Find one of 11 films that contain sulfur whose electron affinity is 5.381 eV, within 0.080 eV. You compute the candidates one after another using LDA in CP2K. Before these calculations, another method, PBE, relaxed the structures.

Earlier calculations give the band gap for every candidate. We collect these values in the following table.

```
candidate            crystal structure                   film  band gap (eV)
ZnCdSeS(11-20)                    P3m1                  6.1 Å          1.895
Cd3TeSeS(010)                       Cm                  8.8 Å          1.351
Ti3S2O4(001)                         –  9 Å, S at the surface          0.541
ZnCd2SeS2(11-20)                  P3m1                  4.1 Å          2.165
Ge5Te4S(010)                        Cm                  6.2 Å          0.728
Cs2Rb2Se3S3(010)                    Cm                  8.0 Å          1.063
ZnS(11-20)                         R3m                  3.8 Å          2.950
TiSnS4(110)                       Imma                  5.1 Å          0.671
Ge5Te3SeS(010)                      Cm                  4.1 Å          0.919
Zn2Hg2TeSe2S(11-20)                R3m                  4.3 Å          1.716
Ga2SeS2(100)                      Imm2                  5.6 Å          1.537
```

Among films that contain sulfur, those with a larger band gap mostly have a smaller electron affinity in earlier results, and this guides our choice. The first candidate is Zn2Hg2TeSe2S(11-20), and its electron affinity comes out as 4.045 eV. Too low, so you choose Ti3S2O4(001), whose band gap is smaller at 0.541 eV. The calculation gives 5.670 eV. A straight line through the last two results puts the target at a band gap of about 0.750 eV. Of the candidates left, Ge5Te4S(010) comes nearest with 0.728 eV, and it gives 4.463 eV. From a linear estimate, the target sits at a band gap of about 0.586 eV. TiSnS4(110), with 0.671 eV, is the nearest candidate left and gives 5.431 eV. That matches the target of 5.381 eV, and the search ends after four runs.